Here the target is a strain normal to the plane of -3.93 % for LaTaPb2O6 (C2/m), within 0.30 %, and the quantity we vary is the biaxial strain in the (001) plane. Calculations are done with r2SCAN in VASP. Keep in mind that calculations are available only at -2.4, -1.2, +1.2 and +2.4 %, so the answer has to be one of these settings.

The first run, at -2.4 %, gives 3.10 %. So far the result is too high. Recall that a crystal that is stretched in a plane usually gets thinner across it. Following that, we try -1.2 % next and obtain 1.63 %. A straight line through the last two runs reaches the target at about +3.3 %. The nearest available setting is +2.4 %, which gives -3.79 %. With -3.79 % at +2.4 %, we are within the tolerance, so the search ends here.

The following table gathers every run from the steps above, in the order they were made.

```json
[
  {"strain (%)": -2.4, "normal strain (%)": 3.10},
  {"strain (%)": -1.2, "normal strain (%)": 1.63},
  {"strain (%)": 2.4, "normal strain (%)": -3.79}
]
```